Target: a volume per atom of 24.11 Å³ ± 0.01 Å³ for AgBr (rock salt). Parameter varied: biaxial strain in the plane normal to [001]. Method: r2SCAN, the unnamed code. The protocol allows calculations at -3.01, -0.52, -0.36, 0 and +2.36 % and at no intermediate or further settings.

Starting at 0 %, the calculation yields 24.20 Å³. The current result is too high. It is known that stretching a crystal usually gives it more volume, so the search moves to -0.36 %, where the value is 24.11 Å³. This meets the target of 24.11 Å³ within the tolerance, and the search stops here.